## Tuning the minimum direct gap of ZrHfS4 (P-3m1) through the strain along [1-100] under uniaxial stress

The aim of this part of the work was to locate the strain along [1-100] under uniaxial stress for which the minimum direct gap of ZrHfS4 (P-3m1) equals 1.38 eV within a tolerance of 0.01 eV. The calculations were carried out with PBE+D3(BJ) in GPAW 26.7.0. Since runs are possible only at -4.5, -3, -1.5 and 0 %, the answer is restricted to these values.

The first calculation, at 0 %, gives 1.41 eV. With the first run at the edge of the range giving too high a value, the search could continue in one direction only, and the run at -3 % then gave 1.32 eV. The straight line defined by the last two results crosses the target at approximately -1.0 %, so the next run was made at -1.5 %, the nearest available setting. It yields 1.38 eV. The result is thus within the tolerance, and the search concluded after three runs in total.